## Selection of a crystal of prescribed Young's modulus from crystals of four elements

Sequential MACE-MPA-0+D3(BJ) calculations in MACE 0.3.16 are used to identify, among 15 crystals of four elements, a crystal with a Young's modulus of 110.9 GPa within 8.0 GPa. From earlier calculations, the candidates have the following mean nearest-neighbour distances:

```
candidate     structure  mean nearest-neighbour distance (Å)
ZnBe6CdO8          Imm2                               1.6646
NbSeSBr2           C2/m                               2.4581
Ba2YNbO6         P4/mmm                               2.2349
Mg2Hg4Te3Se3       P3m1                               2.6916
HfTiPb2O6          Amm2                               2.0559
Mg3Cd3Se5S         P3m1                               2.5650
BaSr2Ti3O9        P-3m1                               2.1305
BaSn2PbO6          Pmm2                               2.1917
BaCaZr2O6         Fm-3m                               2.2670
Zn3Cd2HgSe6        P3m1                               2.5341
Sc2AlGaO6           R-3                               1.9394
AlGaP2Se8            C2                               2.2625
MgZn3Hg2O6           C2                               2.0334
Hf2GeSnO8            Pm                               1.9618
LiAlCd2Te4        I-42m                               2.6883
```

Previous results for crystals of four elements establish a tendency for the Young's modulus to be lower where the mean nearest-neighbour distance is larger. The search makes use of this. Initial candidate: BaCaZr2O6, with 222.0 GPa. The next candidate, Mg2Hg4Te3Se3, has a larger mean nearest-neighbour distance of 2.6916 Å, chosen because the last result was too high. Its result is 32.6 GPa. The last two points, taken as linear, give a mean nearest-neighbour distance of about 2.5161 Å for the target. The nearest remaining candidate, Zn3Cd2HgSe6 with 2.5341 Å, gives 42.9 GPa. The result is too low. Next is a crystal with a smaller mean nearest-neighbour distance: NbSeSBr2, with 2.4581 Å. It gives 51.6 GPa. The search concludes with a negative result. From the values obtained and the guiding rule, the mean nearest-neighbour distance of the sought crystal is bounded by 2.2670 Å and 2.4581 Å. No untried candidate falls between these bounds. The closest result, 51.6 GPa, was obtained for NbSeSBr2, after four runs in total.